Finding the biaxial strain in the (111) plane that gives Li2O (antifluorite) a chosen density

Which biaxial strain in the (111) plane gives Li2O (antifluorite) a density of 2.03 g/cm³, within 0.01 g/cm³? To find out, we calculate the density with PBEsol in VASP at several settings. Only the settings -1.2, 0, +1.2 and +2.4 % are open to calculation, and no values in between can be tried.

We begin at 0 % and obtain 2.06 g/cm³. So far the value is too high. Physics gives a clear hint here: stretching a crystal usually lowers its density. Following that hint, we move to +1.2 % and obtain 2.02 g/cm³. This result lies within the tolerance, which completes the search. An exact value of 2.03 g/cm³ would lie, by interpolation, at about +0.90 %.